We look for a volume per atom of 13.11 Å³, within 0.20 Å³, among 16 crystals of four elements. Each candidate gets its own MACE-MPA-0 calculation in MACE.

The table lists the mean atomic mass of each candidate, which is already known:

```
candidate,mean atomic mass (u)
HfNbCN (P3m1),74.4
Ba3HfPb2O9 (P4/mmm),76.6
YSc2TiO6 (P4/mmm),32.3
Cr2CoAuO4 (C2/m),53.0
SrTaNO2 (Pmc2_1),62.9
Ca3Ti2SnO9 (Cmmm),31.9
La2ZrZnO6 (R-3),53.0
TaMoSi2Ge2 (Amm2),79.7
La2YAlO6 (Fm-3m),49.0
Fe3CoNi5Pt3 (Pmmm),92.1
HfCdB2O6 (R-3),40.9
SrCu4PbO4 (I-4m2),61.3
Ni2PtRu3Si3 (Amm2),77.8
TiCdB2O6 (R-3),27.8
KLiBi2O6 (R3),56.0
Cu3Au3Sn5Bi (P3m1),132.0
```

Among crystals of four elements, those with a higher mean atomic mass mostly have a larger volume per atom. We use this trend to choose the next candidate.

We start with Cu3Au3Sn5Bi, which gives 22.04 Å³.

The result is above the target, so we pick a crystal with a lower mean atomic mass. This is La2YAlO6, with 49.0 u. It yields 13.20 Å³.

Its result lies within the tolerance of the target value, 13.11 Å³. This crystal is the one sought.